For WSeS (P-6m2), the biaxial strain in the (0001) plane is sought at which the density comes to 9.10 g/cm³, within 0.02 g/cm³. Each run is a calculation with GFN1-xTB in tblite. The set of settings at which calculations were possible is limited to -2.4, -1.6, -0.8 and 0 %.

The starting point is -1.6 %, for which the calculation returns 9.37 g/cm³. Given that the present result is too high, and given that stretching a crystal usually lowers its density, the appropriate next setting is 0 %. It gives 9.11 g/cm³. This lies within the tolerance around the target of 9.10 g/cm³, and the search ends after two runs.